A search over biaxial strain in the (001) plane for the wanted density of CoNi2S4 (spinel)

The goal is a density of 5.061 g/cm³ for CoNi2S4 (spinel), within 0.010 g/cm³. We look for the biaxial strain in the (001) plane that gives it. The runs use PET-OMAD-S in UPET 0.3.1. Nothing between the listed points is computed. The available settings are -2.4, -1.2, 0, +1.2 and +2.4 %.

Start with 0 %. The value comes out at 5.136 g/cm³. Right now we are too high. From physics, stretching a crystal usually lowers its density. So the next run should use +2.4 %. That run gives 4.997 g/cm³.

Use the last two points for a linear estimate. That gives about +1.3 %. The available setting nearest to it is +1.2 %, with 5.055 g/cm³. That is close enough to the target. The search took three runs.